Target: a strain normal to the plane of −0.66 % ± 0.10 % for CoCuPt (P3m1), by adjusting the biaxial strain in the (0001) plane. Calculations: PBEsol, GPAW 26.7.0. Only the settings -1.6, -0.8, +0.8 and +1.6 % are available for runs.

A first run at +1.6 % yields −1.22 %.

So far the result is too low. It is known that a crystal that is stretched in a plane usually gets thinner across it, so −0.8 % is the next setting to try. It gives 0.62 %.

A straight line through the last two runs reaches the target at about +0.87 %. The nearest available setting is +0.8 %, which gives −0.62 %.

That is close enough to the target of −0.66 %, and no further runs are needed.